Using PET-MAD-S 1.6 in UPET, the volume per atom was calculated for one candidate at a time, to find which of 11 crystals of space group I-4m2 reaches 24.767 Å³, within 0.700 Å³. The mean atomic mass of every candidate is already known and is listed below.

\begin{tabular}{lr}
\hline
candidate & mean atomic mass (u) \\
\hline
Al2BAs3 & 48.26 \\
LiTa2BiN4 & 79.23 \\
MgHg4Te3Se2 & 136.74 \\
SrCaHgSn & 111.75 \\
ZnCd2SeS2 & 72.22 \\
GaIn2N3 & 56.90 \\
ZrBN2Cl & 33.10 \\
SnAs2Te2S2 & 83.98 \\
Cd5SeS4 & 76.93 \\
Al3AsN2 & 30.65 \\
YAl2InN4 & 39.21 \\
\hline
\end{tabular}

Among crystals of space group I-4m2, a higher mean atomic mass has mostly gone with a larger volume per atom in earlier results, and the search uses this.

1. First in line is YAl2InN4. Its volume per atom is 11.175 Å³.
2. Since the value is too low, the next candidate should have a higher mean atomic mass. That is SnAs2Te2S2, at 83.98 u, and it yields 25.339 Å³.

That settles it. This crystal is the one looked for, after two runs in total.